# Adjusting biaxial strain in the (100) plane to reach a target density for Ga3AsP2O12 (C2)

At which biaxial strain in the (100) plane does the density of Ga3AsP2O12 (C2) come to 3.669 g/cm³ within 0.006 g/cm³? This was determined from a series of MACE-MPA-0+D3(BJ) calculations performed with MACE 0.3.16. Runs are available at -0.8, 0, +0.8 and +1.6 % and at no other settings.

Starting at 0 %, we obtain 3.712 g/cm³. Because stretching a crystal usually lowers its density, a result that is too high points towards +0.8 %. The calculation at that setting gives 3.672 g/cm³. The target of 3.669 g/cm³ is met at +0.8 %, where the value is 3.672 g/cm³. This required two runs in total.